Aim: among 11 crystals of space group P3m1 that contain oxygen, find one with a density of 5.57 g/cm³, within 0.10 g/cm³. Candidates are calculated one by one with PET-OMat-S in UPET 0.3.1.

The table lists the mean atomic mass of each candidate, which is already known.

| candidate | mean atomic mass (u) |
|---|---|
| Zn5NiO6 | 40.13 |
| CdCo3O4 | 44.15 |
| CdCu7O8 | 42.83 |
| WMoTeO9 | 45.95 |
| Mg3Zn5O8 | 32.99 |
| ZrSi2GeO8 | 29.00 |
| MgCd3O4 | 53.19 |
| MgZn2O3 | 33.84 |
| MgZnO2 | 30.42 |
| Si2SnCO8 | 26.24 |
| La3LuO6 | 68.77 |

Among crystals of space group P3m1 that contain oxygen, a higher mean atomic mass has mostly gone with a higher density in earlier results. The search uses this as a guide, within crystals of space group P3m1 that contain oxygen.

1. The first candidate is MgZnO2, with a density of 4.10 g/cm³.
2. Below the target, so the search moves to a higher mean atomic mass. CdCo3O4, with 44.15 u, gives 5.46 g/cm³.
3. A straight line through the two latest results meets the target at a mean atomic mass of about 45.26 u. WMoTeO9 (45.95 u) is the nearest still untried, and it gives 5.45 g/cm³.
4. For WMoTeO9, the result moved away from the target rather than towards it. Mean atomic mass is therefore not the whole story. The search continues. Since the value is too low, MgCd3O4 is chosen for its higher mean atomic mass of 53.19 u. Its result is 5.57 g/cm³.

That result meets the target of 5.57 g/cm³, and the search stops after four runs.